Search among crystals that contain silicon by density

Which of 12 crystals that contain silicon has a density of 9.472 g/cm³, within 0.300 g/cm³, is determined by calculating the density for one candidate at a time with MS2 in VASP.

For every candidate, the mean atomic mass is available in advance, as listed here.

| candidate | mean atomic mass (u) |
|---|---|
| Si3Ge (Pmc2_1) | 39.2 |
| SnSiO4 (P6_3mc) | 35.1 |
| CoRuSiGe (P4mm) | 65.2 |
| Mg2Si (antifluorite) | 25.6 |
| NbMoSi (P-62m) | 72.3 |
| ZrPtRuSi2 (I-4m2) | 88.7 |
| Si3P4 (Fd-3m) | 29.7 |
| Si7GeSn2 (Imm2) | 50.7 |
| SiO2 (C222_1) | 20.0 |
| Si3GeSn2 (Imm2) | 65.7 |
| V3Si (Pm-3n) | 45.2 |
| ScAlSi2O7 (C2) | 21.8 |

A trend is known from earlier results for crystals that contain silicon: a higher mean atomic mass mostly goes with a higher density. It is applied here to guide the choice. Calculation of the first candidate, Si3Ge, yields 3.185 g/cm³. A higher mean atomic mass is sought because the last value is too low. The candidate ZrPtRuSi2 (88.7 u) is taken and gives 9.576 g/cm³. The target of 9.472 g/cm³ is met, so this is the crystal that was looked for.